This part searches for a value of the biaxial strain in the (100) plane that brings the band gap of La2LuYO6 (Pm) to 5.37 eV. Results within 0.01 eV count as a match. The method is HSE06, and the program is the unnamed code. Before these calculations, all structures were relaxed with PBE. The set of possible settings is -1.6, -0.8, 0, +0.8 and +1.6 %, and no others can be run.

A first run is made at 0 %. It gives 5.47 eV. This value is too high. One run does not show which way to go. So a second run is made at +0.8 %. It gives 5.42 eV. A linear estimate from the last two runs puts the target near +1.60 %. The closest setting I can use is +1.6 %. The result there is 5.37 eV. The target of 5.37 eV is met within the tolerance. The search took three runs.